Using VASP with PBE, the density is calculated for candidates from 11 crystals that contain yttrium, one at a time, until one reaches 7.128 g/cm³ within 0.100 g/cm³.

The mean atomic mass is already known for every candidate and is listed below.

| candidate | mean atomic mass (u) |
|---|---|
| YGa3N4 (Pc) | 44.3 |
| YScInN3 (Cmmm) | 48.5 |
| LaYGa2O6 (P-3m1) | 46.3 |
| YScTaNbO8 (C2) | 44.6 |
| YHO2 (Pmn2_1) | 30.5 |
| LiY2ZnIn2 (P-6m2) | 80.0 |
| GdYAs2 (R-3m) | 99.0 |
| YGa3N4 (Pm-3m) | 44.3 |
| YSc3Al2N6 (Pm) | 30.1 |
| YAgPb (P-62m) | 134.7 |
| Y2AlGaO6 (R-3) | 37.1 |

The choice is guided by earlier results for crystals that contain yttrium, in which a higher mean atomic mass usually accompanies a higher density.

The search starts with YGa3N4 (Pc), which gives 5.583 g/cm³. With the value below the target, a candidate with a higher mean atomic mass is needed, and LiY2ZnIn2 (80.0 u) gives 5.669 g/cm³. This is too low, so a crystal with a higher mean atomic mass comes next: YAgPb, whose mean atomic mass is 134.7 u. It gives 8.918 g/cm³. Drawing a straight line through the two latest results gives a mean atomic mass of about 104.6 u. GdYAs2, with 99.0 u, is the nearest of those remaining and gives 6.536 g/cm³. No crystal meeting the requirement was identified. The results gathered so far, together with the selection rule, indicate a mean atomic mass in the range 99.0 u to 134.7 u. There is no untried candidate in that range. Of the crystals examined, GdYAs2 came nearest, at 6.536 g/cm³.